## Finding the share of Ge replaced by Si that gives LaNi2Ge2 (Fmmm) a chosen volume per atom

The aim is to set the share of Ge replaced by Si so that LaNi2Ge2 (Fmmm) reaches a volume per atom of 16.1 Å³, to within 0.1 Å³. Calculations with PBEsol in VASP are used for this. Only a fixed set of settings is allowed: 0, 25, 50, 75 and 100 %.

The first run is at 25 %. It gives 16.6 Å³.

That is too high. A second point is needed to see the trend. At 0 % the value is 16.9 Å³.

A straight line through the last two runs reaches the target at about 67 %. The nearest setting available is 75 %. It gives 16.1 Å³.

That is close enough to 16.1 Å³. The search stops after three runs.